Screening crystals of space group P-4m2 that contain copper for a given bulk modulus

The question was which of these 10 crystals of space group P-4m2 that contain copper reaches a bulk modulus of 122.07 GPa, give or take 4.00 GPa. I worked through them one by one with MACE-MPA-0 in MACE.

For each candidate, the formation energy is known from calculations done before:

```
candidate	formation energy (eV/atom)
Mn2Ni3Cu3	-0.027
Fe3Cu3Sb2	0.167
FeCo3Cu3W	0.155
Al3CuP2S2	-0.697
Co3Cu3Sb2	0.130
Al3CuP2Se2	-0.610
Mg3Cu8Pd	-0.167
Ti2MnAl2FeCu2	-0.275
Co4Ni3Cu	0.038
Fe2Co2Ni7Cu	-0.028
```

Among crystals of space group P-4m2 that contain copper, a higher formation energy has mostly gone with a higher bulk modulus in earlier results. I let that steer which candidate to try.

For Co3Cu3Sb2, my first calculation, I got 138.96 GPa.

The result exceeded the target, and a candidate with a lower formation energy was chosen, Co4Ni3Cu at 0.038 eV/atom. This gave 202.77 GPa.

Co4Ni3Cu moved the result away from the target despite its formation energy, which shows that formation energy isn't the whole story. The search went on from there. Since the value was too high, the next candidate had a lower formation energy. This was Al3CuP2Se2, with a formation energy of -0.610 eV/atom, and it gave 75.29 GPa.

From a linear estimate based on the last two results, the target should be near a formation energy of -0.372 eV/atom. The closest remaining candidate is Ti2MnAl2FeCu2, at -0.275 eV/atom, which gave 124.26 GPa.

So this one fits, and I did not need to look further.